To find a crystal among 12 crystals that contain silicon whose density equals 2.761 g/cm³ within 0.100 g/cm³, we calculated the density candidate by candidate using MACE-MPA-0 in MACE 0.3.16.

The table below gives the known mean atomic mass for every candidate.

```
candidate	structure	mean atomic mass (u)
Li2ZnSi3	P3m1	27.25
Ti3TaSi4	Pmmm	54.61
Ti5Pd3Si8	Pm	48.95
Si3C	P3m1	24.07
Zr2TiTaSi8	P2	53.00
ZnSiO3	Pnma	28.29
Er2ZnSi	P4/mmm	107.00
CoNiOsSi6	P3m1	52.93
Si3Ge	R3m	39.22
GaSi	I-4m2	48.90
TiSi2SnO8	Immm	29.23
YNi2Si2	I4/mmm	52.49
```

The choice of candidates was guided by earlier results for crystals that contain silicon, in which a higher mean atomic mass mostly goes together with a higher density.

1. The search started with Er2ZnSi, whose density comes out as 8.316 g/cm³.
2. The value exceeds the target, and we therefore selected TiSi2SnO8, whose mean atomic mass of 29.23 u is lower. Its calculation gives 4.984 g/cm³.
3. This is above the target, so we turned to a crystal with a lower mean atomic mass, namely Si3C (24.07 u), which gives 2.741 g/cm³.

This result, 2.741 g/cm³ for Si3C, meets the target of 2.761 g/cm³ after three runs.